Which of 11 crystals that contain magnesium reaches a band gap of 0.7 eV, within 0.1 eV? We answer by computing candidates in turn with PBE in VASP 6.6.1. The following table lists the mean nearest-neighbour distance of every candidate from earlier calculations.

| candidate | structure | mean nearest-neighbour distance (Å) |
|---|---|---|
| Mg2SeS | P4/mmm | 2.68 |
| MgSnTeC | R3m | 2.35 |
| MgCdPb2O4 | Pm | 2.10 |
| Mg6ZnSnSe8 | C2/m | 2.75 |
| Mg2BiBr | R-3m | 2.99 |
| Mg3As2 | P-3m1 | 2.69 |
| Mg5Se2S3 | R3m | 2.49 |
| Mg2ZnN2 | P-3m1 | 2.14 |
| MgZn3SeS3 | Amm2 | 2.38 |
| MgZnSi2O6 | Cm | 1.77 |
| Li2MgAg3 | P-3m1 | 2.77 |

Among crystals that contain magnesium, those with a larger mean nearest-neighbour distance mostly have a smaller band gap, according to earlier results. The search uses this trend.

We start with MgSnTeC, which gives 0.0 eV. The value lies below the target, so we move to a smaller mean nearest-neighbour distance. Mg2ZnN2 has 2.14 Å and gives 0.6 eV. This lies within the tolerance, so this crystal is the one looked for.